### Selecting a crystal with a target surface energy from films with (11-20) faces

To identify a crystal with a surface energy of 0.64 J/m² (tolerance 0.10 J/m²) among 16 films with (11-20) faces, PBEsol calculations were run in GPAW 26.7.0 for one candidate at a time. The table below gives the mean nearest-neighbour distance for each candidate, as obtained in previous calculations.

| candidate | crystal structure | film | mean nearest-neighbour distance (Å) |
|---|---|---|---|
| Fe2TeSe(11-20) | P-6m2 | 7.8 Å | 2.41 |
| Ga2SbAs(11-20) | R3m | 6.2 Å | 2.51 |
| SnPbSe2(11-20) | R-3m | 4.3 Å | 2.75 |
| NaCoO2(11-20) | R-3m | 8.7 Å | 1.98 |
| AlNi(11-20) | R-3m | 5.4 Å | 2.41 |
| Cs2GeCS(11-20) | P-6m2 | 5.3 Å | 2.72 |
| AgInTe2(11-20) | R-3m | 4.2 Å | 2.62 |
| Si2PbC3(11-20) | P3m1 | 4.9 Å | 1.85 |
| Ni2BiAs(11-20) | P-6m2 | 7.6 Å | 2.41 |
| SrZn2P2(11-20) | P-3m1 | 8.1 Å | 2.49 |
| HfTiC(11-20) | R3m | 4.7 Å | 2.08 |
| NbMoB4(11-20) | P6/mmm | 6.2 Å | 1.94 |
| CdHgTeSe(11-20) | R3m | 4.5 Å | 2.62 |
| KAgMo2C2(11-20) | P-6m2 | 4.7 Å | 2.23 |
| CdAu(11-20) | WC type | 9.1 Å | 2.79 |
| AlGa4As5(11-20) | R3m | 6.0 Å | 2.46 |

Candidates were selected using the trend found earlier for films with (11-20) faces: a larger mean nearest-neighbour distance mostly came with a lower surface energy. The first candidate was AgInTe2(11-20), for which the surface energy came out as 0.26 J/m². The result was too low, so a crystal with a smaller mean nearest-neighbour distance was chosen next: SrZn2P2(11-20), with a mean nearest-neighbour distance of 2.49 Å. It gave 0.76 J/m². From the last two results, a straight line indicated a mean nearest-neighbour distance of about 2.52 Å. Of the crystals not yet calculated, Ga2SbAs(11-20) (2.51 Å) was closest and gave 0.61 J/m². This value agreed with the target of 0.64 J/m² within the tolerance, and the crystal was taken as the one sought.